Calculations with VASP 6.6.1, using PBE, are employed to determine the biaxial strain in the (010) plane at which the band gap of TaSbP4O10 (Pc) equals 1.57 eV to within 0.01 eV. Calculations are, however, available only at -1.5, -1, -0.5 and 0 %, so the answer must be drawn from these settings alone.

We begin at 0 %, which gives 1.64 eV. −0.5 % is taken next, because the first run, made at the outermost setting, returned a value that was too high and so left only one direction open. The value at −0.5 % is 1.62 eV. On a linear estimate, the target should be met at approximately −1.75 %. The closest setting on offer is −1.5 %, and there the result is 1.53 eV. Taking the last two results to lie on a straight line gives an estimate of about −1.06 %, and the run is made at the nearest available setting, −1 %. It gives 1.57 eV. This agrees with the target of 1.57 eV to within the tolerance, and the search ends after four runs.